### Finding the biaxial strain in the (001) plane that gives LaTaPb2O6 (C2/m) a chosen volume per atom

Our target is a volume per atom of 15.37 Å³ for LaTaPb2O6 (C2/m), with a tolerance of 0.03 Å³. The setting we vary is the biaxial strain in the (001) plane, and each run uses PBEsol in VASP. The workflow can run calculations only at -3, -1.5, 0, +1.5 and +3 %.

A first run at 0 % yields 15.26 Å³.

So far the result is too low, and stretching a crystal usually gives it more volume. The search therefore moves to +1.5 %, on the side that corrects this, and obtains 15.36 Å³. Since this is close enough to 15.37 Å³, within the tolerance, no further runs are needed. The search took two runs in total.